At which pressure does the mean nearest-neighbour distance of BN (zinc blende) come to 1.562 Å, within 0.001 Å? This question is answered here with PBE calculations in VASP 6.6.1. Only the settings 0, 1.5, 3 and 6 GPa were available for the runs.

At 1.5 GPa, the first calculation gives 1.568 Å. Physics gives a clear hint here: pressure usually brings the atoms closer together. With the value too high, the next setting to try was 3 GPa, and it produced 1.566 Å.

The last two runs give a straight line that meets the target at roughly 6.0 GPa, and the run at the closest available setting, 6 GPa, gives 1.562 Å. As this falls within the allowed deviation from 1.562 Å, the search stopped here, having taken three runs in total.